Which of 8 crystals of space group Cm has a mean nearest-neighbour distance of 2.1061 Å, within 0.0200 Å? The mean nearest-neighbour distance is calculated for one candidate at a time with AM05 in SIESTA 5.4.2.

Each candidate's mean atomic mass, known in advance, is given below.

\begin{tabular}{lr}
\hline
candidate & mean atomic mass (u) \\
\hline
CuAg2TeS3Cl & 67.3 \\
ZnCdHg3Te4Se & 136.9 \\
Al3GaSb4 & 79.7 \\
B4SbAs3 & 48.7 \\
Al2AsP & 40.0 \\
Zn5CdO6 & 44.6 \\
Y2Sc3InN6 & 42.6 \\
In5AsP4 & 77.3 \\
\hline
\end{tabular}

In earlier results for crystals of space group Cm, those with a higher mean atomic mass mostly showed a larger mean nearest-neighbour distance. Candidates are chosen with this in mind. The first candidate, ZnCdHg3Te4Se, gives a mean nearest-neighbour distance of 2.7074 Å. Too high, so the search turns to a lower mean atomic mass, choosing B4SbAs3 (48.7 u), which gives 2.0964 Å. This meets the target of 2.1061 Å within the tolerance, so the crystal is the one looked for.